### A crystal with the wanted effective hole mass among crystals that contain aluminium

We search 9 crystals that contain aluminium for one with an effective hole mass of 0.533 mₑ, give or take 0.070 mₑ, running PBEsol+D3(BJ) in SIESTA 5.4.2 for one candidate at a time. Before these calculations, another method, PBE, relaxes the crystal structures.

The band gaps of the candidates come from earlier calculations and are listed below.

| candidate | structure | band gap (eV) |
|---|---|---|
| Al3GaInAs5 | R3m | 0.340 |
| Al2Ga2AsP3 | Fmm2 | 1.352 |
| AlGa2In3N6 | Cm | 0.611 |
| AlGaIn2O6 | P-6m2 | 1.468 |
| Al3GaIn2N6 | P3m1 | 1.058 |
| AlAgSeS | Cc | 1.544 |
| Al3Ga3As2P4 | Pmm2 | 1.288 |
| Al3InO6 | R3 | 3.440 |
| AlGa2In3P6 | Cm | 0.830 |

Among crystals that contain aluminium, a larger band gap mostly goes with a larger effective hole mass, according to earlier results. The search uses this to pick candidates.

First candidate: AlGa2In3N6. Its effective hole mass comes out at 0.244 mₑ. Since the value is too low, we try AlGa2In3P6, which has a larger band gap (0.830 eV). Result: 0.212 mₑ. This does not fit the rule of thumb: AlGa2In3P6 lands further from the target. Other things besides the band gap matter, so we keep searching. We need a higher value and turn to Al3GaIn2N6, with a larger band gap of 1.058 eV. It returns 0.513 mₑ. The result meets the target of 0.533 mₑ, so this crystal is the answer.